# Searching among crystals of space group P4/mmm that contain yttrium for a prescribed volume per atom

To identify which of 10 crystals of space group P4/mmm that contain yttrium reaches a volume per atom of 34.22 Å³ within 1.00 Å³, the volume per atom is calculated candidate by candidate with PBE as implemented in VASP 6.6.1.

The table below lists the known mean atomic mass of each candidate.

```
candidate  mean atomic mass (u)
YAuS2                     87.50
YPdCl5                    53.23
Y2Be2Pb                   80.61
Y2PbF2                    84.60
BaY                      113.12
Y2ZnB4                    40.92
Y                         88.91
Y5AlN6                    46.30
Ba4YW                    137.01
KY3Hg                    101.28
```

For crystals of space group P4/mmm that contain yttrium, it is known from earlier results that the volume per atom is mostly larger where the mean atomic mass is higher. This relation served as a guide in the search.

The first candidate is Y2Be2Pb, for which a volume per atom of 22.85 Å³ is obtained. This result is too low, so a crystal with a higher mean atomic mass is taken next: KY3Hg, with a mean atomic mass of 101.28 u. It gives 51.56 Å³. A linear estimate from the two most recent results suggests a mean atomic mass of roughly 88.80 u. The closest candidate left is Y, at 88.91 u, which yields 34.42 Å³. The target of 34.22 Å³ is reached within the tolerance, and the search was completed after three runs with this crystal.